Runs with PBE in VASP determine at which pressure the mean nearest-neighbour distance of BaSi2 (P6/mmm) comes to 2.768 Å, within 0.002 Å. The settings open to calculation are 0, 0.5, 1, 1.5 and 2 GPa, and no others.

First run at 0 GPa: 2.779 Å. The value so far is too high. Since pressure usually brings the atoms closer together, the next run uses 0.5 GPa, which gives 2.767 Å. That is close enough to the target, so the search stops here. By interpolation, exactly 2.768 Å corresponds to about 0.458 GPa.